At which pressure does the volume per atom of SrNi2Ge2 (I4/mmm) come to 16.4 Å³, within 0.1 Å³? We answer this with SevenNet-0 calculations in SevenNet 0.13.0. The available settings are 0, 3, 6 and 9 GPa. No others can be used.

First run: at 0 GPa, the value is 18.1 Å³.

The value so far is too high. We know that pressure lowers the volume per atom. The next setting is therefore 6 GPa. It gives 16.8 Å³.

A linear estimate puts the target at about 7.8 GPa. The closest setting we can use is 9 GPa. This yields 16.4 Å³.

This is within the tolerance. The search ends.